# Mean nearest-neighbour distance of AlN (wurtzite) as a function of share of N replaced by As

For AlN (wurtzite), which share of N replaced by As gives a mean nearest-neighbour distance of 2.3678 Å, within 0.0500 Å? Each run is a PET-OMAD-S calculation in UPET 0.3.1. The set of possible settings is fixed. It consists of 0, 16.7, 66.7, 83.3 and 100 %.

A first calculation at 100 % yields 2.4564 Å. The first run used a setting at one end of the range. Its result was too high. Only settings on one side remain. The next run uses 83.3 % and gives 2.2246 Å. No setting meets the tolerance. 83.3 % and 100 % are neighbouring settings. The target 2.3678 Å lies between their results, but neither result is close enough. The closer one is 100 %, with 2.4564 Å. A straight line between the two results reaches the target at about 94 %.